Target: a minimum direct gap of 0.954 eV for AlGaIn4P6 (Cm), within 0.005 eV. The shear strain between [001] and [010] is varied. Runs use PBEsol in VASP 6.6.1. Runs are available only at 0, +1.12, +2.25 and +3.38 %.

The first run is at 0 %. It gives 0.963 eV. The first run used the setting at the end of the range, and its value was too high. Only settings on one side remain. The next run uses +2.25 % and gives 0.909 eV. The runs at 0 % and +2.25 % are on either side of the target. The next one is at +1.12 % and gives 0.937 eV. Neither 0 % nor +1.12 % gives a result within the tolerance, though 0.954 eV lies between the two. The best available is 0 %, which gives 0.963 eV. Interpolating linearly gives about +0.4 % for the target.